Which of 10 crystals of space group Cm has a Debye temperature of 186.55 K, within 20.00 K? To answer this, we calculated the Debye temperature of the candidates one at a time, with PET-OMat-S in UPET. As a starting point, the volume per atom of each candidate, obtained in earlier calculations, is given in the table below.

| candidate | volume per atom (Å³) |
|---|---|
| YSc2InN4 | 12.723 |
| Al2In3As4P | 26.324 |
| Si4GePb2C5 | 14.388 |
| CrNi10W | 11.240 |
| Si5Ge8Sn3 | 24.624 |
| In5Sb2AsP2 | 30.857 |
| HfSi3Ge2N8 | 9.948 |
| Ca4I5Br3 | 39.753 |
| MgZnCd2Te4 | 34.133 |
| Sc2AlBP4 | 19.289 |

The selection was guided by the trend seen earlier for crystals of space group Cm, in which a larger volume per atom mostly comes with a lower Debye temperature. We began with CrNi10W and obtained a Debye temperature of 413.07 K. The result was too high. We therefore chose a candidate with a larger volume per atom, Al2In3As4P with 26.324 Å³, and obtained 290.72 K. A linear estimate from the latest two points places the target at a volume per atom of about 39.167 Å³, and Ca4I5Br3, whose volume per atom of 39.753 Å³ is closest among those left, gave 134.25 K. Drawing a straight line through the two most recent results points to a volume per atom of roughly 35.264 Å³. Among the candidates left, MgZnCd2Te4 lies closest, at 34.133 Å³, and its calculation returned 173.16 K. That matches the target of 186.55 K, and the search was complete.